Finding the strain along [100] under uniaxial stress that gives ZrTi3Si4 (Pm) a target mean nearest-neighbour distance

This work finds, by PET-OMAD-S calculations with UPET, the strain along [100] under uniaxial stress for which the mean nearest-neighbour distance of ZrTi3Si4 (Pm) equals 2.478 Å to within 0.001 Å. The accessible settings are limited to -3.6, -2.4, -1.2 and 0 %.

At 0 %, the initial calculation yields 2.497 Å. Physical reasoning sets the next step: stretching a crystal usually moves its atoms apart. As the value is too high, the search continues at −2.4 % and obtains 2.478 Å. Agreement with the target of 2.478 Å is within the tolerance, which concludes the search after two runs.